Which biaxial strain in the (001) plane gives Ni2Cu5 (C2/m) a mean nearest-neighbour distance of 2.5019 Å, to within 0.0030 Å? Runs with PW91 in SIESTA settle the question. Only the settings -3, -2, -1 and 0 % are available for runs.

Run one uses -2 % and returns 2.4788 Å.

So far the result is too low. We know that stretching a crystal usually moves its atoms apart. This tells us which side to search, and the next run uses -1 %, which gives 2.5019 Å. That meets the target within the tolerance. The search ends here, after two runs.